Calculations with r2SCAN in the unnamed plane-wave code were used to find at which strain along [1-100] under uniaxial stress the density of LaIr3Ge2 (P6/mmm) came to 13.568 g/cm³, within 0.020 g/cm³. No runs were possible at settings other than -1.5, 0, +1.5 and +3 %.

At 0 %, the first result was 13.460 g/cm³. The value so far was too low. Since stretching a crystal usually lowers its density, the next run used -1.5 %, which gave 13.569 g/cm³. That value was close enough to 13.568 g/cm³, and the search stopped there, having taken two runs. Between the runs, interpolation gave about -1.49 % as the setting for exactly 13.568 g/cm³.